# Choosing the strain along [001] under uniaxial stress that gives Zr2Hf4NbN7 (C2/m) a target mean nearest-neighbour distance

For Zr2Hf4NbN7 (C2/m), we look for the strain along [001] under uniaxial stress at which the mean nearest-neighbour distance comes to 2.243 Å, allowing a deviation of 0.001 Å. Each run uses PBE in SIESTA. Calculations are available only at the following settings: -1.5, 0, +1.5 and +3 %.

A first calculation at 0 % returns 2.240 Å. The value so far is too low. Because stretching a crystal usually moves its atoms apart, the next setting should lie on the side this indicates, so we try +1.5 %. It gives 2.243 Å. With this result inside the tolerance, the search ends after two runs.